Our target is a density of 3.511 g/cm³ for Mg4Te3Se (P3m1), within 0.004 g/cm³, and the setting to vary is the biaxial strain in the (0001) plane. Each run is a PET-OMat-S calculation in UPET 0.3.1. The choice is limited, as the calculations can be carried out only at -0.75, 0, +0.75 and +1.5 %.

The opening run is made at 0 % and returns 3.567 g/cm³. Because stretching a crystal usually lowers its density, a value that is too high points towards +0.75 %. Running that setting yields 3.539 g/cm³.

The linear estimate from the two latest runs is about +1.50 %. Running at +1.5 %, the nearest possible setting, gives 3.510 g/cm³. That lies within the tolerance, and no further runs are needed.

Here, for completeness, are all the calculations in the order they were done.

```
strain (%),density (g/cm³)
0,3.567
0.75,3.539
1.5,3.510
```